**The share of Si replaced by Sn at which SiO2 (P6_3/mmc) reaches a given band gap**

Using PBEsol in GPAW, we look for the share of Si replaced by Sn that gives SiO2 (P6_3/mmc) a band gap of 1.9 eV, within 0.1 eV. For this question the available settings are 0, 25, 50, 75 and 100 %, and the answer must be drawn from among them.

The first run, at 25 %, gives 3.2 eV. That lies above the target, but from one point we cannot yet tell the direction. A second run at 0 % gives 5.5 eV. A straight line through the last two runs reaches the target at about 39 %. The nearest setting available is 50 %, which gives 3.0 eV. By a linear estimate from the two latest runs the target lies at about 72 %, so the next run is made at 75 %, the nearest setting available. It gives 1.9 eV. With this result inside the tolerance, the search is complete. It took four runs.

It is useful to see the whole sequence at once, and the table below gives each run in the order in which it was made.

| share replaced (%) | band gap (eV) |
|---|---|
| 25 | 3.2 |
| 0 | 5.5 |
| 50 | 3.0 |
| 75 | 1.9 |